The question is which share of Al replaced by Cd brings the distance to the site's neighbours of Al2AsP (Cm) to 2.555 Å, within 0.002 Å. Runs with PBEsol in VASP 6.6.1 are used to find it. Only the settings 0, 5.56, 8.33 and 16.67 % are accessible in the calculations.

A first calculation is made at 16.67 %. It yields 2.579 Å. The first run was made at an extreme setting. Its result was too high. This left only the settings on one side as candidates. The next choice was 8.33 %, which gave 2.561 Å. Following a straight line through the two latest results, the target should lie near 5.6 %. The run is made at 5.56 % and yields 2.556 Å. With this result, the target of 2.555 Å is met within the tolerance. The search is complete.